Task: find the share of Ni replaced by Fe at which the net spin moment per atom of NiIBr (single layer) reaches 0.636 μB within 0.030 μB, using LDA calculations in VASP. Structures: relaxed with PBEsol before these calculations. The available settings are 0, 25, 50, 75 and 100 %, and no others.

Start at 100 %, which gives 1.333 μB. Since the first run, at an end setting, already gave a value that is too high, only one side is left. Next: 50 %, giving 0.965 μB. Drawing a straight line through the last two results gives roughly 5 %. The closest setting, 0 %, yields 0.634 μB. This lies within the tolerance. Done after three runs.